Finding the biaxial strain in the (10-10) plane at which Cd (hcp) has a desired electron–phonon coupling constant

This study addressed the biaxial strain in the (10-10) plane required for an electron–phonon coupling constant of 0.421 in Cd (hcp), within 0.004. The electron–phonon coupling constant was calculated with PBEsol using the unnamed plane-wave code. Only the settings -1.5, -0.75, 0, +0.75 and +1.5 % were available for the calculations.

At 0 %, the initial run resulted in 0.432. The first value was too high. To find the direction of change, a run at +0.75 % was added, yielding 0.501. The previous step moved away from the target. A run on the opposite side, at -0.75 %, yielded 0.423. With this value within the tolerance, the search ended.

For reference, the complete set of runs is tabulated below in the order of execution.

```
strain (%)  electron–phonon coupling λ
0                                0.432
0.75                             0.501
-0.75                            0.423
```